Using revTPSS in VASP 6.6.1, we calculate the effective electron mass of 11 crystals that contain calcium one by one until one reaches 0.56 mₑ within 0.02 mₑ.

The following table collects the band gap of the candidates, taken from earlier calculations.

```
candidate         structure  band gap (eV)
CaHfO3     cubic perovskite           3.79
CaZn2As2              P-3m1           0.61
CaCdAsBr               Pmm2           1.22
Ca2NbAlO6             Fm-3m           2.87
CaZn2N2               P-3m1           0.65
Ca2Ta2O7              Fd-3m           2.36
SrCaSn2O6             Fm-3m           1.62
CaSnO3     cubic perovskite           1.65
CaZn2P2               P-3m1           0.81
Ca2MgP2O8              R-3m           4.96
CaTiO3     cubic perovskite           1.97
```

Earlier results for crystals that contain calcium show that those with a larger band gap mostly have a larger effective electron mass. This guides the choice of candidates.

1. The first candidate is CaZn2As2, and its effective electron mass comes out as 0.19 mₑ.
2. The result falls short of the target. We therefore pick Ca2NbAlO6, whose band gap is larger at 2.87 eV, and obtain 0.83 mₑ.
3. A linear estimate from the last two results suggests a band gap of about 1.92 eV. Among those left, CaTiO3 is nearest, at 1.97 eV. Its result is 0.55 mₑ.

That matches the target of 0.56 mₑ, and the search stops after three runs.